Which of the films that contain molybdenum meets a target density of states near the Fermi level

Among 13 films that contain molybdenum, one with a density of states near the Fermi level of 0.973 states/eV per atom within 0.030 states/eV per atom is the goal. We compute the density of states near the Fermi level candidate by candidate with PBEsol in Quantum ESPRESSO. Previous calculations fix the mean nearest-neighbour distance of every candidate. The table below gathers these results.

```
candidate       crystal structure                     film  mean nearest-neighbour distance (Å)
Pd2Pt4Mo3(001)                  –  12 Å, Pd at the surface                               2.6963
Hf2Mo2CN(100)                Cmmm                    7.0 Å                               2.1071
TaMo2(100)                   Fmmm                    7.9 Å                               2.6294
HfMoN2(11-20)               P-6m2                    7.3 Å                               2.0984
W2MoN3(11-20)               P-6m2                    4.3 Å                               2.0752
ZrMoP2(11-20)               P-6m2                    6.6 Å                               2.4288
WMo(100)                     Cmmm                    7.9 Å                               2.6382
TiMo2(010)                 P2_1/m                    8.8 Å                               2.5996
ReMo2(100)                   Fmmm                    4.7 Å                               2.5440
TaWMo(100)                   Fmm2                    7.9 Å                               2.6050
NbMoAs2(10-10)              P-3m1                    8.6 Å                               2.4894
MoP2(100)                    C2/m                    7.4 Å                               2.3996
HfMoSi(001)                  Pnma                   12.2 Å                               2.5613
```

Among films that contain molybdenum, a larger mean nearest-neighbour distance mostly goes with a higher density of states near the Fermi level, as earlier results show. The search uses this to pick candidates. A calculation for HfMoN2(11-20), the first candidate, yields 0.545 states/eV per atom. Too low, so we pick a crystal with a larger mean nearest-neighbour distance. The choice is MoP2(100), at 2.3996 Å, which gives 0.432 states/eV per atom. The result for MoP2(100) runs against the rule of thumb and moves away from the target. Since the mean nearest-neighbour distance is not the whole story, the search carries on. Since the value is too low, the search moves to Pd2Pt4Mo3(001), whose mean nearest-neighbour distance is larger at 2.6963 Å. Its result is 0.945 states/eV per atom. This crystal is the one the search looks for, so the search ends.